YAlPd (P-62m): biaxial strain in the (11-20) plane required for a given density

At which biaxial strain in the (11-20) plane does the density of YAlPd (P-62m) come to 6.17 g/cm³, within 0.01 g/cm³? This is determined by calculations with PBE in VASP 6.6.1. The search is confined to -3, -2, -1 and 0 %, since runs are possible at these settings only.

Run 1 at −2 %: 6.23 g/cm³.

Status: the value is too high. It is known that stretching a crystal usually lowers its density. Setting 0 % lies on the side this indicates, and its result is 6.12 g/cm³.

The last two runs, joined by a straight line, point to roughly −0.9 %. Run at −1 %: 6.17 g/cm³.

−1 % gives 6.17 g/cm³, which is within tolerance. The search is complete after three runs.